This entry seeks the share of Y replaced by Zr at which YP (rock salt) has a lattice parameter a of 5.6442 Å. A deviation of 0.0050 Å is accepted. The runs use MACE-MPA-0 in MACE. Each run must use one of the settings 0, 6.25, 12.5 and 25 %.

The first run, at 25 %, gives 5.5706 Å. The opening run used the extreme setting at one end. Its value lay below the target. The remaining candidates all lie on one side of it. Of these, 12.5 % comes next. It yields 5.6190 Å.

A straight line through the two latest points reaches the target at roughly 6.0 %. The setting 6.25 % comes closest. The run there gives 5.6451 Å. The result matches the target of 5.6442 Å within the tolerance. The search stops after three runs.